Here we have 12 crystals of three elements, and we want the one whose effective hole mass is 0.26 mₑ, within 0.06 mₑ. We'll compute effective hole mass candidate by candidate with r2SCAN+rVV10 in the unnamed code. Let's start from what we have: the band gap of every candidate, known from earlier calculations.

| candidate | band gap (eV) |
|---|---|
| Al2AsP (P3m1) | 1.627 |
| Si6PbC7 (R3m) | 0.359 |
| WMo3Se8 (P-6m2) | 0.983 |
| W3Te5Se (Cm) | 1.028 |
| CdSn5S6 (Pm) | 0.719 |
| W4Te5Se3 (Cm) | 1.004 |
| Ga2TeSe (P6_3mc) | 0.887 |
| SiPbN2 (P3m1) | 1.220 |
| Pb3TeS2 (I4/mmm) | 0.399 |
| Ba3Lu2O6 (I4/mmm) | 2.674 |
| TiSi3O8 (P3m1) | 4.765 |
| SiCO4 (Cmmm) | 2.790 |

Here's a helpful pattern: among crystals of three elements, the band gap and the effective hole mass tend to rise together. A larger band gap mostly means a larger effective hole mass.

1. First up is SiPbN2: 0.46 mₑ.
2. Since the result is above the target, we pick Ga2TeSe with its smaller band gap of 0.887 eV. That gives 0.27 mₑ.

So the search stops here: this crystal is the one, found after two runs.